Using PET-MAD-S 1.6 in UPET 0.3.1, we calculate the change in volume per atom of 10 cadmium-doped crystals one at a time until we find one at -1.680 %, within 0.100 %. For each candidate, the distance to the site's neighbours is known from previous calculations, as listed below.

| candidate | crystal structure | defect | mean distance to neighbours (Å) |
|---|---|---|---|
| InPd3 | I4/mmm | Cd-doped, cell of 32 atoms | 2.8385 |
| ZnHgSe2 | P3m1 | Cd-doped, cell of 32 atoms | 2.6459 |
| WN | WC type | Cd-doped, cell of 36 atoms | 2.3638 |
| Al | I4/mmm | Cd-doped, cell of 36 atoms | 2.8849 |
| Li | hcp | Cd-doped, cell of 48 atoms | 2.9864 |
| InP | rock salt | Cd-doped, cell of 32 atoms | 2.7625 |
| GaCuSiSe4 | I-4 | Cd-doped, cell of 35 atoms | 2.6199 |
| Pd5GeSn | P4/mmm | Cd-doped, cell of 28 atoms | 2.8549 |
| InI | Cmcm | Cd-doped, cell of 28 atoms | 3.3183 |
| Ga3In2As5 | R3m | Cd-doped, cell of 30 atoms | 2.5752 |

Within cadmium-doped crystals, earlier results link a larger distance to the site's neighbours to a smaller change in volume per atom in most cases. This relation shapes the choice of candidates. Our first calculation was for Cd-doped ZnHgSe2. Its change in volume per atom is 1.468 %. The result is above the target, which points to a crystal with a larger distance to the site's neighbours. Next is Cd-doped InI (3.3183 Å), giving -1.973 %. That is too low, so the next candidate should have a smaller distance to the site's neighbours. We chose Cd-doped Li, whose distance to the site's neighbours is 2.9864 Å, and it gives -1.708 %. This is within the tolerance, so this crystal is the one sought.